Screening crystals that contain antimony for a given density

This section identifies which of 11 crystals that contain antimony reaches a density of 5.422 g/cm³ to within 0.100 g/cm³. Each candidate is calculated in turn with PET-MAD-S 1.6+D3(BJ) in UPET 0.3.1. The candidates and their known mean atomic mass are as follows.

```
candidate	structure	mean atomic mass (u)
In2SbP	R3m	96
K2AgSbCl6	Fm-3m	52
BiSb3Te5Se	Cm	129
AlGa3In3Sb7	R3m	102
BiSbN2F2	C2/c	66
Al4SbAs2P	Amm2	51
In3Sb2As	Imm2	110
Al2In3Sb5	I-4m2	101
BiSbTe3	P2_1/m	143
Sb2Te3	R-3m	125
Ga2In2Sb3As	Cm	101
```

Earlier results for crystals that contain antimony link a higher mean atomic mass to a higher density in most cases, and the candidates are chosen accordingly. As the first candidate, Ga2In2Sb3As has a density of 5.653 g/cm³. The value is too high. We therefore turn to In2SbP, whose mean atomic mass is lower at 96 u, and obtain 5.359 g/cm³. This crystal meets the target, and no further candidates are examined.